## Target mean nearest-neighbour distance of TaCo2Rh (P4/mmm): scan in biaxial strain in the (100) plane

Calculations with VASP 6.6.1 at the r2SCAN level are used to find the biaxial strain in the (100) plane at which TaCo2Rh (P4/mmm) has a mean nearest-neighbour distance of 2.559 Å ± 0.004 Å. No runs are provided outside the set -3, -2, -1 and 0 %.

Starting value: 2.613 Å at 0 %. The current value is too high. Since stretching a crystal usually moves its atoms apart, the next setting is -2 %, which gives 2.560 Å. That lies within the tolerance, so no further runs are made.